Which of 14 crystals of 5 elements attains a band gap of 0.657 eV, within a tolerance of 0.070 eV? Candidates are calculated in turn, at the r2SCAN level in GPAW 26.7.0. For each candidate, the mean atomic mass is available beforehand, as shown below.

\begin{tabular}{lr}
\hline
candidate & mean atomic mass (u) \\
\hline
ZrSiGeSnO8 (Pmmm) & 36.55 \\
CdPb3Te2SeS (P1) & 137.53 \\
Mg2Cd2HgTe3Se2 (C2) & 101.48 \\
TiFePbBiO6 (Imm2) & 61.59 \\
B12BiSb2As3P6 (Pm) & 41.37 \\
NiPt4WMoSi5 (Pm) & 104.94 \\
Cs2SnI4BrCl (I4mm) & 111.94 \\
NbWMo2Si2C2 (P3m1) & 68.60 \\
Sr4MgCdSi4O14 (P-4) & 34.31 \\
Al2Ga2SbAs2P (Cm) & 62.00 \\
AlIn4BBi4P2 (C222) & 116.24 \\
Sc2NbPb4BiO12 (Pmm2) & 70.63 \\
Sn2Pb4Te4SeS (Cm) & 140.64 \\
Zn3CdTeSe2S (Cm) & 78.27 \\
\hline
\end{tabular}

Among crystals of 5 elements, a higher mean atomic mass has generally gone together with a smaller band gap in earlier results. The search makes use of this.

1. First in line is Sr4MgCdSi4O14, with a calculated band gap of 4.527 eV.
2. As the result exceeds the target, the next candidate should have a higher mean atomic mass. Sn2Pb4Te4SeS, with 140.64 u, yields 0.636 eV.

As the value lies within the tolerance of the target, this crystal is the one sought, found after two runs.